## On the thickness of a film with (010) faces required for a target density of states near the Fermi level in WMo (Cmmm)

This section determines the thickness of a film with (010) faces at which the density of states near the Fermi level of WMo (Cmmm) reaches 0.76 states/eV per atom, within 0.02 states/eV per atom. The answer is obtained from r2SCAN calculations in the unnamed plane-wave code. The available runs are restricted to the settings 4.5, 9, 13.5 and 18 Å.

The first run, at 13.5 Å, gives 0.60 states/eV per atom.

As the value is too low and its dependence on the setting is not yet known, the next run is placed at 9 Å. It gives 0.75 states/eV per atom.

The result agrees with the target of 0.76 states/eV per atom within the tolerance, so no further run is needed.